### Searching among crystals of space group P4_2/mnm for a crystal with a target band gap

Target: a band gap of 1.1 eV, within 0.1 eV, among 10 crystals of space group P4_2/mnm. Method: LDA in SIESTA, one candidate per run. For every candidate, the mean atomic mass is known in advance:

| candidate | mean atomic mass (u) |
|---|---|
| Ge | 73 |
| TiO2 | 27 |
| VO2 | 28 |
| HfO2 | 70 |
| WO2 | 72 |
| MgO | 20 |
| ZnO | 41 |
| WSe2 | 114 |
| InP | 73 |
| WS2 | 83 |

Earlier results for crystals of space group P4_2/mnm show that those with a higher mean atomic mass mostly have a smaller band gap. This guides the choice of the next candidate.

TiO2 is calculated first, and its band gap is 1.8 eV.

Since the value is too high, the next crystal should have a higher mean atomic mass. The choice is ZnO, at 41 u, and it yields 1.0 eV.

This value satisfies the tolerance, and the search among the crystals stops with this one.